Finding the pressure that gives AlCo (CsCl type) the mean nearest-neighbour distance we want

Which pressure gives AlCo (CsCl type) a mean nearest-neighbour distance of 2.4055 Å, to within 0.0040 Å? We find out by calculating with PET-OMAD-S in UPET 0.3.1. Here the calculations cover 0, 3, 6 and 12 GPa and no other settings.

At 0 GPa, our first calculation gives 2.4440 Å. Right now we are too high. Here the physics helps: pressure usually brings the atoms closer together. That points us to 3 GPa, which gives 2.4309 Å. If we draw a straight line through the last two points, it reaches the target near 8.8 GPa. We run the closest available setting, 6 GPa, and get 2.4186 Å. A straight line through our last two results says about 9.2 GPa. We pick 12 GPa, the setting nearest to it, and get 2.3966 Å. Here the search runs out of settings. 2.4055 Å sits between what 6 GPa and 12 GPa give, and those two are neighbours, but each falls outside the tolerance. The best we have is 12 GPa at 2.3966 Å. A straight line between their results crosses 2.4055 Å near 9.6 GPa.